## Screening point defects in crystals that contain lanthanum for a chosen substitution energy

Among 9 point defects in crystals that contain lanthanum, we look for a substitution energy of 1.334 eV within 0.200 eV. Candidates are run one after another, with HSE06 in the unnamed code. Earlier calculations give the change in volume per atom of each candidate. They are listed below.

```
candidate     crystal structure                      defect  change in volume (%)
BaLa2PdO5                P4/mbm  Fe-doped, cell of 36 atoms                 0.027
La2GaIn                  P4/mmm  Cu-doped, cell of 32 atoms                −0.073
LaCO                       C2/m   P-doped, cell of 24 atoms                 2.416
LaNiAuSn2                  Cmme  As-doped, cell of 30 atoms                −1.164
La2CuO4                  I4/mmm  Cl-doped, cell of 35 atoms                 2.850
Ba2LaTaO6                   R-3   N-doped, cell of 30 atoms                 0.626
La2BiO2                  I4/mmm  Sn-doped, cell of 25 atoms                 0.349
La2Zn2SbAsO2               P4mm  Cd-doped, cell of 32 atoms                 1.065
La2MgHfO6                P2_1/c   N-doped, cell of 40 atoms                 0.462
```

In point defects in crystals that contain lanthanum, a higher substitution energy mostly goes with a larger change in volume per atom, according to earlier results. This guides the search.

1. First candidate: Cu-doped La2GaIn, with 0.979 eV.
2. This is too low, so we pick a crystal with a larger change in volume per atom: Fe-doped BaLa2PdO5, at 0.027 %. It gives −1.341 eV.
3. Against the rule of thumb, Fe-doped BaLa2PdO5 moves away from the target. The change in volume per atom is not all that matters. Since the result is too low, the next candidate has a larger change in volume per atom: Cd-doped La2Zn2SbAsO2, at 1.065 %, giving 0.336 eV.
4. Too low. Next is P-doped LaCO, whose change in volume per atom is larger, at 2.416 %. The result is 1.368 eV.

This crystal is the one we were looking for.